Finding a crystal with a wanted elastic constant C12 among crystals with the zinc-blende structure

We are looking for a crystal among 10 crystals with the zinc-blende structure whose elastic constant C12 is 28.4 GPa, to within 5.0 GPa. Each candidate is calculated with PBE in VASP, one after the other. Earlier calculations already give the volume per atom for every candidate. These values are collected here.

| candidate | volume per atom (Å³) |
|---|---|
| HgO | 18.70 |
| SiPb | 31.04 |
| MgS | 23.05 |
| TaC | 14.11 |
| HgTe | 36.86 |
| SnC | 16.46 |
| BeS | 14.49 |
| NbC | 14.15 |
| BP | 11.75 |
| AlSb | 30.26 |

For crystals with the zinc-blende structure, previous results suggest that the volume per atom and the elastic constant C12 tend to move in opposite directions: a larger volume per atom mostly means a lower elastic constant C12. The search makes use of this.

The first candidate is BeS, and its elastic constant C12 comes out as 60.7 GPa. Too high. We therefore moved to a larger volume per atom and took HgO, with 18.70 Å³. It yields 78.5 GPa. Against the rule of thumb, HgO takes us further from the target. Clearly the volume per atom is not the only factor. Since the value is too high, we picked AlSb, which has a larger volume per atom of 30.26 Å³. The result is 35.9 GPa. The last two results define a straight line that reaches the target at a volume per atom of about 32.30 Å³. Among those left, SiPb is closest (31.04 Å³), and its result is 29.2 GPa. This time the result is within the tolerance: SiPb has 29.2 GPa, found after four runs.